For NaLiSn4Cl10 (I422), the pressure is sought that yields a density of 3.954 g/cm³, with a tolerance of 0.040 g/cm³. Answers are obtained from r2SCAN calculations carried out with VASP 6.6.1. Calculations could be carried out only at 0, 2, 4 and 6 GPa.

A first calculation is made at 0 GPa, giving 3.388 g/cm³. The value obtained so far is too low. Since pressure raises the density, the next run used 4 GPa, which gave 3.939 g/cm³. This falls within the tolerance, and the search is accordingly concluded.